For 11 crystals of three elements, PBE calculations in Elk determine the effective hole mass one crystal at a time until one matches 0.60 mₑ within 0.02 mₑ.

Each candidate already has a band gap from earlier calculations. The table collects these values.

```
candidate	band gap (eV)
ZnHgS2 (P3m1)	0.367
Al2SbAs (P-4m2)	0.680
Na5Br4Cl (I4/mmm)	4.160
BaCd2P2 (P-3m1)	0.741
GaBP2 (P-4m2)	0.379
LiInS2 (I-42d)	2.151
Al4As3P (P-43m)	1.390
ScAlN2 (P4/mmm)	0.749
Zn2TeSe (P3m1)	0.435
Al4Sb3As (P-43m)	0.739
HfPtGe (half-Heusler)	1.080
```

For crystals of three elements, earlier results link a larger band gap to a larger effective hole mass in most cases, and the choice of the next candidate follows this trend.

The search begins with GaBP2, which gives 0.24 mₑ. Since the value is too low, we move to a larger band gap and calculate Al4As3P (1.390 eV), which yields 0.25 mₑ. That is too low, so the next candidate has a larger band gap: LiInS2, at 2.151 eV. It gives 0.60 mₑ. With this result inside the tolerance, the search is complete.